We want to know at what biaxial strain in the (0001) plane the static permittivity of Al3GaS6 (R3) comes to 18.2, give or take 0.1. To find out, we run PBE in VASP. The available settings are -0.8, 0, +0.8 and +1.6 %. Nothing in between can be computed.

The first setting is 0 %, which gives 18.7. Since the value is too high and one run gives no direction, we try +0.8 % next, which gives 19.3. A straight line through the last two runs reaches the target at about -0.67 %. The nearest setting available is -0.8 %, which gives 18.2. That is close enough to 18.2, and the search ends after three runs.